At which pressure does the lattice parameter c of TiVMnFe (P4mm) come to 5.7683 Å, within 0.0040 Å? This is found out here by a series of calculations with PBEsol, carried out in GPAW 26.7.0. Runs are restricted to a fixed set of settings, namely 0, 2.5, 5 and 10 GPa.

The first run is made at 0 GPa, and a value of 5.7877 Å is obtained. A value that is too high has been obtained. As pressure usually shortens the lattice parameters, the next run is made at 5 GPa. This run yields 5.7471 Å. A straight line through the last two runs reaches the target at about 2.4 GPa. The nearest setting available is 2.5 GPa, where 5.7669 Å is obtained. The required accuracy has been reached, and the search is finished with three runs.